Using the unnamed code with HSE06, we search for the biaxial strain in the (001) plane that brings the strain normal to the plane of Ti6AlNi (Pm-3) to -0.83 % within 0.09 %. Calculations are available only at -1, -0.5, +0.5 and +1 %.

The first run, at -1 %, gives 0.93 %. The value is too high. Since a crystal that is stretched in a plane usually gets thinner across it, the next setting is -0.5 %, which gives 0.46 %. Linear estimation puts the target at about +0.87 %. The nearest setting available is +1 %, giving -0.84 %. This satisfies the tolerance, and the search is complete after three runs.